The task was to determine the biaxial strain in the (110) plane that brings the volume per atom of ZrO2 (I4_1/amd) to 14.08 Å³ within 0.02 Å³. I used PBEsol in VASP for this. Runs are possible only at the following settings: -3, -2, -1 and 0 %.

The starting point was 0 %, where the result was 14.22 Å³. With the result too high, I relied on the fact that stretching a crystal usually gives it more volume. That points towards -2 %, which gave 14.01 Å³. A linear estimate from the last two runs places the target at about -1.3 %. I ran the nearest available setting, -1 %, and obtained 14.12 Å³. The target of 14.08 Å³ falls between the results for the neighbouring settings -2 % and -1 %. Since neither result is within the tolerance, no setting qualifies. The best available is -1 %, with 14.12 Å³, and a linear estimate between the two results gives about -1.4 %.

Below is a table of all the runs mentioned, kept in their original order.

| strain (%) | volume per atom (Å³) |
|---|---|
| 0 | 14.22 |
| -2 | 14.01 |
| -1 | 14.12 |